For KCr2FeO8 (C2/m), which biaxial strain in the (001) plane brings the in-plane stress to -1.75 GPa, within 0.20 GPa? We calculate it with PBE, using VASP 6.6.1. Only -2, -1, +1 and +2 % are possible settings for a run here.

We start at +1 % and get 0.79 GPa. The current value is too high, and more stretching needs more tensile stress. So the next run uses -1 %. The result is -0.83 GPa. Drawing a line through the last two points puts the target near -2.1 %. We take -2 %, the closest option, and get -1.68 GPa. This is close enough to -1.75 GPa, within the tolerance. The search ends after three runs.